Picking one crystal from crystals of space group C2 by its maximum zone-centre phonon frequency without LO shift

Among 17 crystals of space group C2, one with a maximum zone-centre phonon frequency without LO shift of 1223 cm⁻¹, within 30 cm⁻¹, is sought. Each candidate gets its own PET-MAD-S 1.6 calculation in UPET. The candidates, with mean nearest-neighbour distance as known from earlier calculations:

| candidate | mean nearest-neighbour distance (Å) |
|---|---|
| Zn2Al3InSe8 | 2.425 |
| Cd2Pb2Sb3P | 2.686 |
| Cd2Sn2Sb3P | 2.665 |
| HfMoO5 | 1.876 |
| TiTaSi3Ge | 2.555 |
| TiNbSi3Ge | 2.563 |
| CaAlInTe2S2 | 2.461 |
| HfTiSi2Ge2 | 2.626 |
| GaIn3Te2Se2 | 2.710 |
| B5Sb2AsN2 | 1.793 |
| HfSi2Ge3N8 | 1.774 |
| Mg10TlCd | 3.129 |
| Si5Ge6Sn | 2.419 |
| Al4N3F3 | 1.858 |
| Sc2B3N5 | 1.608 |
| TiVSi3Ge | 2.513 |
| Al2AsP | 2.401 |

Guide for the choice: in earlier results for crystals of space group C2, mean nearest-neighbour distance and maximum zone-centre phonon frequency without LO shift mostly move in opposite directions, a larger mean nearest-neighbour distance with a lower maximum zone-centre phonon frequency without LO shift. Starting with GaIn3Te2Se2: 237 cm⁻¹. Since the value is too low, HfSi2Ge3N8 is tried next for its smaller mean nearest-neighbour distance of 1.774 Å. It gives 934 cm⁻¹. That is below the target, so the next candidate should have a smaller mean nearest-neighbour distance: Sc2B3N5, whose mean nearest-neighbour distance is 1.608 Å. It gives 1223 cm⁻¹. This is the crystal sought, and the search ends.